At which biaxial strain in the (0001) plane does W4Se7S (P3m1) reach a band gap of 0.775 eV, within 0.006 eV? Runs with PBE+D3(BJ) in VASP answer this. Only -2.4, -1.2, 0, +1.2 and +2.4 % are open for calculation.

First run at -1.2 % gives 0.763 eV. Result too low, direction unknown. At +1.2 %: 0.673 eV.

Direction reversed. Run at -2.4 % returns 0.792 eV. The search ends without a match. The target of 0.775 eV falls between the results for -2.4 % and -1.2 %, two neighbouring settings, and both miss the tolerance. -1.2 % comes closest, with 0.763 eV. Linear interpolation puts the target near -1.7 %.